Finding the strain along [001] under uniaxial stress that gives W2MoSi5Ge (Cm) a chosen density

For W2MoSi5Ge (Cm), the question is at which strain along [001] under uniaxial stress the density reaches 8.80 g/cm³, within 0.02 g/cm³. Calculations with PBE in VASP 6.6.1 answer it one run at a time. The calculations can only be carried out at a fixed set of settings, namely -3, -1.5, 0, +1.5 and +3 %.

The search opens at 0 %, with a result of 8.96 g/cm³. The value so far is too high. Since stretching a crystal usually lowers its density, the next setting to try is +1.5 %, on the side this points to. It gives 8.88 g/cm³. A linear estimate from the last two runs puts the target near +3.0 %. The nearest setting we can use is +3 %, and it yields 8.80 g/cm³. This result is within the tolerance, which brings the search to an end.